We want the pressure at which the band gap of Si4SnC5 (P3m1) comes to 0.53 eV, give or take 0.01 eV. Calculations with WC in FLEUR should tell us. Structural relaxation was done separately and earlier, with PBE. The settings available for runs are 0, 1.5, 3 and 6 GPa, and only those.

At 0 GPa, the first result is 0.58 eV. Run one was already at the end of the range, and the value was too high. That leaves one direction to go, so the next run used 3 GPa. Result: 0.54 eV. Good enough: it is inside the tolerance band around 0.53 eV, so no further runs are needed.